We sought which of 10 crystals of four elements has an effective hole mass of 1.239 mₑ, within 0.060 mₑ, calculating the effective hole mass one candidate at a time with AM05 in SIESTA 5.4.2. All calculations were carried out on structures that had been relaxed beforehand using PBEsol.

From earlier calculations, the minimum direct gap is available for all candidates. These values are listed below.

| candidate | structure | minimum direct gap (eV) |
|---|---|---|
| ZrTiPb2O6 | Fm-3m | 2.45 |
| HfSi2GeO8 | Imm2 | 2.51 |
| BaZr2PbO6 | Amm2 | 3.70 |
| Sr2ScNbO6 | P4/mmm | 0.87 |
| Ge2PNO | Cc | 2.19 |
| BaNa3LuSe4 | P-43m | 2.71 |
| CsKAs2F12 | P-1 | 5.20 |
| GaIn2BAs4 | I-4 | 0.64 |
| YSc3InN5 | R3m | 1.21 |
| Al2InSb2As | I-4m2 | 0.46 |

For crystals of four elements, earlier results indicate that the effective hole mass is mostly larger where the minimum direct gap is larger. We use this to guide the choice.

A first calculation for CsKAs2F12 gives 6.830 mₑ. As the result is too high, Sr2ScNbO6 was taken next because of its smaller minimum direct gap, 0.87 eV, and it gives 1.473 mₑ. A linear estimate from the last two results places the target near a minimum direct gap of 0.68 eV. The closest remaining candidate is GaIn2BAs4, with 0.64 eV. It gives 0.100 mₑ. The search therefore concludes without finding a suitable crystal. According to the guiding rule and the values obtained so far, the minimum direct gap of the wanted crystal should lie between 0.64 eV and 0.87 eV, but every untried candidate lies outside this window. The nearest value, 1.473 mₑ, was found for Sr2ScNbO6.